## Searching for a wanted formation energy across crystals with the Heusler structure that contain platinum

Which of these 9 crystals with the Heusler structure that contain platinum has a formation energy of -0.366 eV/atom, to within 0.020 eV/atom? To find out, we calculate the formation energy for one candidate at a time, using PBEsol in GPAW. To guide the search, we can use the mean atomic mass, which is known for all candidates. Here it is:

```
candidate	mean atomic mass (u)
TiZn2Pt	93.43
BeGaPt2	117.22
Sc2ZnPt	87.59
MnGaPt2	128.71
LiGa2Pt	85.37
Al2CoPt	76.99
GaPt2Re	161.52
BePt2Si	106.81
ZnCuPt2	129.77
```

Earlier results for crystals with the Heusler structure that contain platinum show that those with a higher mean atomic mass mostly have a higher formation energy as well. We can use this to guide our choice among the candidates.

1. We begin the search with BePt2Si. The result is -0.510 eV/atom.
2. Too low, so next comes BeGaPt2 with a higher mean atomic mass of 117.22 u, giving -0.560 eV/atom.
3. With BeGaPt2, the value went the wrong way, even though the rule of thumb suggested otherwise. This shows that the mean atomic mass alone does not decide the result. The search goes on. Since the value is too low, a crystal with a higher mean atomic mass is chosen next. This is ZnCuPt2, with 129.77 u, and it gives -0.361 eV/atom.

Because this result is within the tolerance, this crystal is the one we were looking for.